Elastic constant C12 across crystals that contain silver

Which of 9 crystals that contain silver gives an elastic constant C12 of 90.78 GPa? We accept results within 5.00 GPa. Calculations use PET-OMat-S in UPET 0.3.1, one candidate at a time.

The table below shows the formation energy for each candidate. These values come from earlier calculations.

```
candidate   structure  formation energy (eV/atom)
Ag4PtIr3        P-6m2                        0.27
Nb2AgRu3         R-3m                        0.23
Al3CuAg3Pt       P4mm                       -0.19
K2FeAgH6       P4/mmm                        0.01
AlCo5Ag6         P3m1                        0.25
InAg9Sn2        P-6m2                        0.05
LiIn2AgSe4        I-4                       -0.66
AgSbS2            R3m                       -0.14
GaCuAg           P3m1                        0.03
```

In earlier results for crystals that contain silver, candidates whose formation energy is higher mostly have an elastic constant C12 that is higher. We rely on this when choosing.

The first candidate is Nb2AgRu3. Its elastic constant C12 comes out as 190.99 GPa. Above target. The next choice is Al3CuAg3Pt, with a lower formation energy of -0.19 eV/atom. Its result is 110.60 GPa. Since the value is too high, we look for a lower formation energy. LiIn2AgSe4 has -0.66 eV/atom. It gives 29.44 GPa. Result: no match found. The search rule and the data so far put the formation energy of the wanted crystal between -0.66 eV/atom and -0.19 eV/atom. Every remaining candidate falls outside that range. Closest result: Al3CuAg3Pt, 110.60 GPa.